Locating the strain along [010] under uniaxial stress at which LaLuY2O6 (Pm) reaches a target minimum direct gap

For LaLuY2O6 (Pm), we vary the strain along [010] under uniaxial stress until the minimum direct gap matches 4.58 eV within 0.01 eV. All runs use LAK in VASP. The geometries stem from an earlier relaxation at the r2SCAN level. The available settings are limited to -3, -2, -1 and 0 %.

At 0 %, the first calculation yields 4.65 eV.

Since the first run starts from the edge of the range and gives too high a value, the search can only move one way. The run with -2 % follows and gives 4.51 eV.

A linear estimate from the last two runs places the target near -1.0 %. We run the closest available setting, -1 %, and obtain 4.58 eV.

The search therefore ends after three runs, since the result falls within the tolerance.

All runs from the procedure above appear in the following table in the order we carried them out.

<table>
<tr><th>strain (%)</th><th>minimum direct gap (eV)</th></tr>
<tr><td>0</td><td>4.65</td></tr>
<tr><td>-2</td><td>4.51</td></tr>
<tr><td>-1</td><td>4.58</td></tr>
</table>